Adjusting the biaxial strain in the (0001) plane to reach a wanted in-plane stress in GaIn3AsP3 (R3m)

Exercise: find the biaxial strain in the (0001) plane for which the in-plane stress of GaIn3AsP3 (R3m) equals 1.08 GPa to within 0.20 GPa. We use PBE, as implemented in CP2K 2026.2. The calculations are limited to the settings -2, -1, +1 and +2 %.

We begin at −2 %. The result is −2.68 GPa. Physics helps here: more stretching needs more tensile stress. The current value is too low. So we move to +1 %. Its result is 1.20 GPa. The value matches the target within the tolerance. The search is complete after two runs.